Worked example: tuning the band gap of Ba2InSbSe5 (Cmc2_1) through the biaxial strain in the (001) plane

Problem: at which biaxial strain in the (001) plane does the band gap of Ba2InSbSe5 (Cmc2_1) reach 0.653 eV, within 0.020 eV? We answer this with LDA calculations in GPAW 26.7.0. Calculations are available only at the following settings: -3, -1.5, 0, +1.5 and +3 %.

Starting at -3 %, the calculation yields 0.832 eV. Here the first result is too high, and it came from an extreme setting. That leaves settings on one side only. Taking -1.5 % next, we obtain 0.750 eV. Next, a straight line through the two latest points suggests about +0.3 %. The nearest available choice, 0 %, yields 0.654 eV. That value lies close enough to the target of 0.653 eV, and the search stops after three runs.